This search determines which of 13 crystals that contain phosphorus reaches a mean nearest-neighbour distance of 2.719 Å within 0.040 Å. The mean nearest-neighbour distance is obtained with r2SCAN in VASP, for one candidate per run.

The following table gives the mean atomic mass of every candidate, which is available in advance.

```
candidate  structure  mean atomic mass (u)
BiPSe4          Cmcm                  92.6
Mo3AsP2          R32                  70.8
NaP3H2O9         P-1                  17.5
Sr4P2O        I4/mmm                  61.2
IrP2          P2_1/c                  84.7
ScP2S4Cl      P4/mmm                  33.8
Ba3AsPO8         R3m                  49.7
In5Sb4P          R3m                 109.2
B3AsPN          P3m1                  25.4
CsCd4P3       P4/mmm                  84.4
CoW4P         P4/mcc                 137.5
AlBPN         Pmc2_1                  20.7
Al6GaBP8          P1                  30.6
```

The choice is guided by earlier results for crystals that contain phosphorus: in these, the mean nearest-neighbour distance is mostly larger where the mean atomic mass is higher.

The search begins with ScP2S4Cl, which gives 2.363 Å. Below target. Selecting a higher mean atomic mass: Sr4P2O, mean atomic mass 61.2 u, result 2.699 Å. The value lies within the tolerance around the target of 2.719 Å, so this crystal is the one sought.